Question: at which biaxial strain in the (100) plane does the volume per atom of Zr2HfCo6Si6 (C2/m) reach 13.57 Å³, within 0.03 Å³? We answer this with PBE calculations in VASP. Only the settings 0, +1, +2 and +3 % are available for runs.

We start at 0 %. The result is 13.47 Å³. So far the result is too low. From physics, stretching a crystal usually gives it more volume. The next setting is chosen on the side this points to. +2 % gives 13.80 Å³.

The last two runs suggest, by a straight line, a setting of about +0.6 %. The closest we can use is +1 %. It gives 13.64 Å³. The search ends without a match. The target, 13.57 Å³, falls between the results for the neighbouring settings 0 % and +1 %. Both miss it by more than the tolerance. +1 % comes closest, at 13.64 Å³. Interpolating linearly gives about +0.6 %.